# Dependence of the effective hole mass of SiC (P6_3mc) on biaxial strain in the (0001) plane

The aim is the biaxial strain in the (0001) plane that brings the effective hole mass of SiC (P6_3mc) to 0.727 mₑ within 0.004 mₑ. The calculations use PBE in GPAW. Calculations are available only at -2.4, -1.6, -0.8 and 0 %.

Starting at 0 %, we obtain 0.612 mₑ. Starting from an extreme setting, the first run fell short of the target. With one side of the range excluded, -1.6 % was chosen next and gave 0.717 mₑ. The change went the right way but fell short. Continuing to -2.4 % gives 0.726 mₑ. The result meets the target of 0.727 mₑ within the tolerance, ending the search after three runs.